PET-OMAD-S calculations with UPET locate the strain along [100] under uniaxial stress giving Cu4SbAs (P4mm) a density of 8.47 g/cm³ (tolerance 0.01 g/cm³). Calculations are available only at -2, -1, 0, +1 and +2 %.

The run at 0 % returns 8.43 g/cm³. Because stretching a crystal usually lowers its density, a value that is too low points to −1 %. It gives 8.46 g/cm³. With this result within tolerance, the search for 8.47 g/cm³ ends.